The lattice parameter c of GeSnPb2 (P3m1) is to be brought to 15.1843 Å, within 0.0100 Å, by choosing the pressure. Calculations use LDA in SIESTA. Only the settings 0, 1, 2 and 3 GPa are available for calculation.

The first run, at 0 GPa, gives 15.4063 Å. The last result was too high. The relevant physical fact is that pressure usually shortens the lattice parameters. Accordingly, 1 GPa was chosen next. This run gave 15.3206 Å.

Drawing a straight line through the last two runs gives about 2.6 GPa. At 3 GPa, the nearest available setting, the result is 15.1819 Å. The target is met within the tolerance. The search ends with this run.